## Adjusting strain along [001] under uniaxial stress to reach a target band gap for Al3InSb4 (Amm2)

The task is to find the strain along [001] under uniaxial stress at which Al3InSb4 (Amm2) has a band gap of 0.58 eV, to within 0.01 eV. I use PBEsol in FLEUR MaX-R8.1 for the runs. Before these calculations, I relaxed the crystal structures with PBE. In this workflow I am limited to the settings -1, 0, +1 and +2 %.

The first run, at +2 %, gives 0.52 eV. Because the first run, at the end of the range, gave a value that was too low, I could only move in one direction. I chose 0 % and obtained 0.62 eV. A linear estimate from the last two runs puts the target near +0.8 %, so I run at +1 %, the closest setting available. It gives 0.57 eV. This result is close enough to the target of 0.58 eV, and I end the search after three runs.